Searching among crystals of space group I-4 for a chosen formation energy

Calculations with PBEsol in VASP are made one candidate at a time, to find which of 9 crystals of space group I-4 has a formation energy of -0.61 eV/atom, within 0.10 eV/atom.

Each candidate's mean nearest-neighbour distance has been calculated before, and the values are listed below.

| candidate | mean nearest-neighbour distance (Å) |
|---|---|
| TlAsO4 | 1.7910 |
| MgZnGe2Sb4 | 2.6616 |
| In5SbP4 | 2.5722 |
| CaMgAlAgS4 | 2.3736 |
| Zr2HfTiO8 | 1.9733 |
| In4SbAs2P | 2.6194 |
| CdAg2SiTe4 | 2.6281 |
| YHf2TaO8 | 1.9994 |
| YNbSi2O8 | 1.7402 |

Earlier results for crystals of space group I-4 show that those with a larger mean nearest-neighbour distance mostly have a higher formation energy as well, which helps guide the choice.

A calculation for MgZnGe2Sb4 opens the search and yields 0.01 eV/atom. Since the value is above the target, In5SbP4 follows, its mean nearest-neighbour distance of 2.5722 Å being smaller. It returns -0.16 eV/atom. A linear estimate aims at a mean nearest-neighbour distance of about 2.3356 Å, and CaMgAlAgS4, at 2.3736 Å, is the nearest candidate remaining. It gives -1.20 eV/atom. In the end, no crystal turned up. Between 2.3736 Å and 2.5722 Å is where the mean nearest-neighbour distance of the sought crystal ought to fall, according to both the rule behind the search and the values obtained so far, but every candidate not yet tried lies outside that band. The best near miss was In5SbP4, at -0.16 eV/atom.